## B6AsP2N3 (Cm): adjusting the biaxial strain in the (001) plane to obtain a set minimum direct gap

Using GFN1-xTB in tblite, we searched for the biaxial strain in the (001) plane at which the minimum direct gap of B6AsP2N3 (Cm) came to 1.49 eV, within 0.02 eV. The only settings at which runs could be carried out were 0, +1, +2 and +3 %.

The search began at 0 %, with a result of 1.61 eV. Since the first run had been at the end of the available settings and its value was too high, the remaining candidates all lay on one side. Running +1 % next gave 1.50 eV. As this was close enough to 1.49 eV, the search was finished.